A search through crystals of three elements for a wanted value of band gap

Which of 16 crystals of three elements has a band gap of 3.60 eV, within 0.20 eV? The band gap is calculated with PBE+D3(BJ) in VASP, one candidate at a time. The mean atomic mass is already known for every candidate, as listed below.

| candidate | mean atomic mass (u) |
|---|---|
| ScSF (P-6m2) | 32.00 |
| Zn3Ge2P6 (R-3m) | 47.93 |
| BaZrO3 (cubic perovskite) | 55.31 |
| AgInTe2 (I-42d) | 119.47 |
| Cr2AlC (P6_3/mmc) | 35.75 |
| Sn5Se4S6 (P1) | 73.45 |
| ZrBiSe3 (P3m1) | 107.42 |
| CsHS (I4/m) | 55.33 |
| H3CCl (P1) | 10.10 |
| YPt2S4 (P-3m1) | 86.76 |
| Tl2Te2O (P-3m1) | 135.99 |
| HClF2 (P6/mmm) | 18.61 |
| H12C4Cl3 (P1) | 8.76 |
| Zr2BAs3 (P3m1) | 69.67 |
| H2C2O (P2_1) | 8.41 |
| MgBe2S4 (P-3m1) | 24.37 |

We can be guided by a trend seen before in crystals of three elements: those with a higher mean atomic mass mostly have a smaller band gap. Our first choice is Tl2Te2O, which gives 0.00 eV. This is too low, so we turn to a crystal with a lower mean atomic mass: Zr2BAs3, with 69.67 u. It gives 0.00 eV. We are below the target, so we move to H2C2O, with a lower mean atomic mass of 8.41 u. Its result is 3.55 eV. The answer is H2C2O, at 3.55 eV, found after three runs.